I am looking for a crystal among 12 films that contain mercury whose ionisation energy is 5.53 eV, give or take 0.03 eV. Each candidate is calculated separately with PBEsol in GPAW 26.7.0. Before these calculations, all structures had been relaxed with r2SCAN.

From earlier calculations I already have the band gap of every candidate. They are listed here.

```
candidate,crystal structure,film,band gap (eV)
HgSe(10-10),P3_121,9.8 Å,1.2
Hg2TeS(11-20),R3m,4.4 Å,1.4
Hg2SeS(11-20),P3m1,6.4 Å,1.1
MgCdHgTe3(010),Imm2,9.2 Å,1.3
ZnHg2Te3(010),Imm2,20.6 Å,0.4
HgGeS(11-20),P3m1,10.7 Å,1.0
HgP4(010),P2_1/c,15.6 Å,0.5
ZnHgS2(10-10),P6_3mc,6.8 Å,1.0
Hg3TeS2(11-20),P3m1,6.6 Å,0.8
HgCdTe2(11-20),R3m,9.4 Å,1.0
HgPbS2(11-20),R3m,8.2 Å,1.3
ZnHgSeS(11-20),R3m,4.0 Å,2.0
```

I picked the candidate using earlier results for films that contain mercury, where the ionisation energy is mostly higher when the band gap is larger.

The first calculation, for HgP4(010), gives an ionisation energy of 4.88 eV. The value lies below the target, which points to a larger band gap. The next candidate is Hg2TeS(11-20), with 1.4 eV, and it yields 5.24 eV. Below the target, so next comes ZnHgSeS(11-20), whose band gap is larger at 2.0 eV. It gives 5.79 eV. Result: no match. Based on the results so far and the search rule, the crystal I am looking for should have a band gap between 1.4 eV and 2.0 eV, but none of the untried candidates falls in that range. The closest was ZnHgSeS(11-20), at 5.79 eV. Total effort: three runs.